This section finds the biaxial strain in the (0001) plane that gives HfAl2CdO6 (P-3m1) a density of 6.23 g/cm³, within 0.01 g/cm³. All runs used PBE as implemented in GPAW. Only -1.5, 0, +1.5 and +3 % are available as settings for the runs.

The first run, at 0 %, gives 6.33 g/cm³.

It is known that stretching a crystal usually lowers its density. The result so far was too high, so the next setting was +3 %. This gave 6.13 g/cm³.

From a straight line through the last two results, the target lies at about +1.5 %. At +1.5 %, the closest setting, the value is 6.23 g/cm³.

The search stops here, since the result matches 6.23 g/cm³ within the tolerance.